**Finding the strain along [110] under uniaxial stress that gives Sn (diamond) its wanted volume per atom**

We ask at which strain along [110] under uniaxial stress the volume per atom of Sn (diamond) reaches 34.290 Å³, within 0.020 Å³, and answer this with calculations using GFN1-xTB in tblite 0.8.0. We restrict the runs to -2.4, -1.6, -0.8 and 0 %, and no intermediate settings are computed.

At 0 %, the first calculation yields 34.431 Å³.

The search now has a value that is too high. Because stretching a crystal usually gives it more volume, it turns to -1.6 %, and this run produces 34.243 Å³.

Between -1.6 % and 0 % the result crosses the target, so we run -0.8 % next. It yields 34.338 Å³.

Between the adjacent settings -1.6 % and -0.8 %, the result passes through 34.290 Å³, but neither setting comes within the tolerance. Of the two, -1.6 % lies closer, giving 34.243 Å³. Interpolating linearly, the target corresponds to roughly -1.20 %.

The table below lists every run described above, in the order in which it was made.

```
strain (%)  volume per atom (Å³)
0                         34.431
-1.6                      34.243
-0.8                      34.338
```